There are 14 crystals that contain tin to choose from. The target is a density of 11.784 g/cm³, with a tolerance of 0.200 g/cm³. The candidates are calculated one after another with SevenNet-0 in SevenNet.

For all candidates, the mean atomic mass is already available. The following table lists it.

| candidate | mean atomic mass (u) |
|---|---|
| HfPtSn (half-Heusler) | 164.09 |
| CuAg2Sn (Pmn2_1) | 99.50 |
| Ba3HfSn2O9 (P4/mmm) | 64.79 |
| GaCuSn2O6 (R3) | 46.67 |
| CaSnO3 (cubic perovskite) | 41.36 |
| K2GeSnO4 (C2) | 41.69 |
| Cs4SnPb3F12 (Im-3m) | 75.00 |
| Ge5SnN8 (F-43m) | 42.42 |
| HfSnO4 (Pmmm) | 60.20 |
| AgSnN (P6_3mc) | 80.20 |
| ZrHfSn2O6 (P4mm) | 60.31 |
| GeSn2Pb (Pmm2) | 129.31 |
| HfTiSiSnO8 (I-4m2) | 41.76 |
| Mg2Zn2SiSnO8 (C2/m) | 32.44 |

Earlier results for crystals that contain tin show a trend. Those with a higher mean atomic mass mostly have a higher density. We use this to guide the choice.

1. The search begins with GeSn2Pb. Its density is 6.068 g/cm³.
2. This is too low. The next choice is HfPtSn, which has a higher mean atomic mass of 164.09 u. Its result is 11.689 g/cm³.

The result lies within the tolerance. This crystal is the answer, found after two runs.